At what strain along [001] under uniaxial stress does the density of Ti2W5 (Fmmm) reach 14.91 g/cm³, within 0.01 g/cm³? To be settled by PET-MAD-S 1.6 calculations in UPET. The available settings are -0.75, 0, +0.75 and +1.5 %. No runs are possible between or beyond them.

Run 1, at 0 %, gives 15.01 g/cm³. The result is too high, and stretching a crystal usually lowers its density. Moved to +1.5 % accordingly, which gives 14.91 g/cm³. Inside the tolerance, so search finished. Total: two runs.